We look for a crystal with a bulk modulus of 125.3 GPa, within 5.0 GPa, among 12 crystals that contain strontium. Each candidate is calculated separately with PBE, using VASP 6.6.1. The formation energy of each candidate is already known from earlier calculations and is listed in the table below.

| candidate | structure | formation energy (eV/atom) |
|---|---|---|
| BaSrMgWO6 | F-43m | −2.743 |
| SrSnO3 | cubic perovskite | −2.176 |
| Sr3Ca5 | I4/mmm | 0.019 |
| Sr2ZrSnO6 | P4/mmm | −2.736 |
| SrCaSn2O6 | P4/mmm | −2.122 |
| SrCaSn2O6 | Fm-3m | −2.122 |
| SrGa3 | Cu3Au type | −0.206 |
| SrTi2PbO6 | P4mm | −2.741 |
| Sr4MgZnB4O12 | C2/m | −2.676 |
| CsSrI3 | cubic perovskite | −1.761 |
| Sr3CaSe4 | Cmmm | −2.046 |
| Sr2MnSnO6 | P-3m1 | −2.117 |

The search is guided by a trend seen in earlier results for crystals that contain strontium, where a higher formation energy mostly comes with a lower bulk modulus. The search starts with SrGa3. Its calculated bulk modulus is 37.5 GPa. To raise the value toward the target, we move to a lower formation energy with CsSrI3, whose formation energy is −1.761 eV/atom. Its result is 13.0 GPa. The result for CsSrI3 moved away from the target, contrary to the rule of thumb, so the formation energy is evidently not all that counts. The search continues. To raise the value toward the target, we move to a lower formation energy with BaSrMgWO6, whose formation energy is −2.743 eV/atom. Its result is 126.4 GPa. This crystal meets the requirement, and the search is complete after three runs.